Target: a mean nearest-neighbour distance of 2.552 Å for MoSi2 (P6_222), within 0.001 Å, reached by adjusting the biaxial strain in the (0001) plane. Method: PBEsol, in GPAW. The possible settings for a run are limited to 0, +1.2, +2.4 and +3.6 %, so the answer has to be found among these values.

The first run, at +3.6 %, gives 2.542 Å.

At the outer end of the range, the first run fell short of the target. This leaves one direction open, and the protocol continues with +1.2 %. The value obtained there is 2.549 Å.

The last two runs, joined by a straight line, point to roughly +0.2 %. The closest setting that can be used is 0 %, and it yields 2.554 Å.

Settings 0 % and +1.2 % are adjacent, and their results enclose the target of 2.552 Å. Both miss it by more than the tolerance. The best available choice is 0 %, which gives 2.554 Å. A straight line between the two points crosses the target near +0.5 %.

To close the protocol, the runs are listed below in the same order in which they were made.

```
strain (%)  mean nearest-neighbour distance (Å)
3.6                                       2.542
1.2                                       2.549
0                                         2.554
```